Search over pressure for a target lattice parameter c in NbCrSiC (R3m)

Calculations with MACE-MPA-0 in MACE were run to find the pressure that brought the lattice parameter c of NbCrSiC (R3m) to 19.015 Å within 0.006 Å. No runs could be made outside the settings 0, 1.5, 3 and 4.5 GPa.

At 3 GPa, the initial run yielded 18.976 Å. It was known that pressure usually shortens the lattice parameters. As the current value was too low, the search moved to 1.5 GPa, which gave 19.019 Å. This satisfied the target value, 19.015 Å, within the tolerance. The search was stopped after two runs.